Searching crystals that contain lithium for a target maximum zone-centre phonon frequency without LO shift

The aim is to find, among 9 crystals that contain lithium, one with a maximum zone-centre phonon frequency without LO shift of 908 cm⁻¹, to within 20 cm⁻¹. Candidates are calculated one after another with PBEsol, using the unnamed plane-wave code.

The table below collects the mean nearest-neighbour distance for every candidate, as found in earlier calculations.

```
candidate   structure  mean nearest-neighbour distance (Å)
KLiTa2O6           R3                                 2.01
LiNbO3         P2_1/c                                 1.90
Na2LiCuSe2      P-6m2                                 2.63
Li2AuP       P6_3/mmc                                 2.50
LiInO           P-42m                                 1.99
Li6BrClO2      P4/mmm                                 2.09
CaLiBi         P4/nmm                                 3.00
LiCr3O8          Pnnm                                 1.69
Li3BiTe3          R3c                                 2.75
```

To choose among the candidates, we use what earlier results show for crystals that contain lithium: a larger mean nearest-neighbour distance mostly comes with a lower maximum zone-centre phonon frequency without LO shift. The first candidate is CaLiBi, with a maximum zone-centre phonon frequency without LO shift of 356 cm⁻¹. The value falls short, so the next choice is Li6BrClO2, with a smaller mean nearest-neighbour distance of 2.09 Å. It comes out at 562 cm⁻¹. The result is too low. We move to a crystal with a smaller mean nearest-neighbour distance, LiCr3O8 (1.69 Å), which gives 1050 cm⁻¹. A linear estimate through the last two points gives a mean nearest-neighbour distance of about 1.81 Å. The remaining crystal closest to that is LiNbO3, at 1.90 Å. It comes out at 898 cm⁻¹. So this crystal meets the target 908 cm⁻¹, and no further candidates need to be checked.